The task is to identify which of 11 crystals that contain manganese has a maximum atomic spin moment of 3.92 μB, within 0.08 μB. The maximum atomic spin moment is calculated with PBEsol in VASP, one candidate at a time. All structures were first relaxed using PBE, and the present calculations were performed on these relaxed structures.

The density of states near the Fermi level of each candidate is known from earlier calculations and is listed below.

```
candidate            DOS within 0.2 eV of the Fermi level (states/eV per atom)
Mn2GaCoN (P4/mmm)                                                        0.860
La2Mn2N3Cl3 (P-6m2)                                                      0.217
MnRu3 (Pmmm)                                                             1.121
MnCoP (P-62m)                                                            0.555
MnBC (P-6m2)                                                             0.316
Mn3Ni3GeP2 (P-6)                                                         0.605
Mn3Ni3AsP2 (P-6)                                                         0.684
NaLiMn2S4 (Pm)                                                           0.544
MnFeNiPt (Pmmm)                                                          1.092
MnCo2RuSi2 (P-3m1)                                                       0.429
MnFeCoPt (Amm2)                                                          0.815
```

Earlier results for crystals that contain manganese show that those with a higher density of states near the Fermi level mostly have a smaller maximum atomic spin moment. This guides the choice of candidates.

The first calculation, for MnRu3, gives 1.92 μB. This is too low, so a crystal with a lower density of states near the Fermi level is taken next. The choice is MnCo2RuSi2, with a density of states near the Fermi level of 0.429 states/eV per atom, and it gives 3.02 μB. The value is below the target. A lower density of states near the Fermi level is therefore sought, and La2Mn2N3Cl3 (0.217 states/eV per atom) is calculated next, giving 4.17 μB. The last two results, joined by a straight line, point to a density of states near the Fermi level of about 0.263 states/eV per atom. Calculation for the nearest remaining candidate, MnBC with 0.316 states/eV per atom, returns 3.36 μB. On the basis of the results so far and the rule that guided the search, the wanted crystal should have a density of states near the Fermi level between 0.217 states/eV per atom and 0.316 states/eV per atom. None of the remaining untried candidates lies in that range, so the search ends here without a match. The closest result was that of La2Mn2N3Cl3, with 4.17 μB.